The lattice parameter a of In3BP4 (P-43m) depends on the pressure. We look for the pressure that gives 5.517 Å, within 0.002 Å. For this we run PBEsol calculations in SIESTA. Settings in between cannot be run. The allowed settings are 0, 0.5, 1, 1.5 and 2 GPa.

The first run is at 0 GPa. It gives 5.560 Å. So far the result is too high. Since pressure usually shortens the lattice parameters, we move to 0.5 GPa. The result is 5.549 Å.

Draw a straight line through the last two results. It meets the target near 1.95 GPa. The closest setting we can use is 2 GPa, which gives 5.517 Å. This value is close enough to the target. No further runs are needed.